## Search for the biaxial strain in the (010) plane that gives SrGa2Se4 (Cccm) a target minimum direct gap

At which biaxial strain in the (010) plane does SrGa2Se4 (Cccm) have a minimum direct gap of 1.98 eV? A deviation of up to 0.01 eV is accepted. The search uses LDA calculations run in SIESTA 5.4.2. Before these calculations, all structures were relaxed with r2SCAN. No runs can be made at settings other than -1.2, 0, +1.2 and +2.4 %.

The first setting is 0 %. It yields 1.95 eV. This value is too low. One run does not show which way to go. A second run is therefore made at +2.4 %. It gives 2.05 eV. By a straight line through the last two points, the target lies near +0.7 %. +1.2 % is the nearest setting available. It yields 2.00 eV. The search ends without a match. The target, 1.98 eV, falls between the results for 0 % and +1.2 %. These two settings are adjacent. Neither lies within the tolerance. The best result is 2.00 eV, obtained with +1.2 %. Interpolating linearly gives about +0.7 %.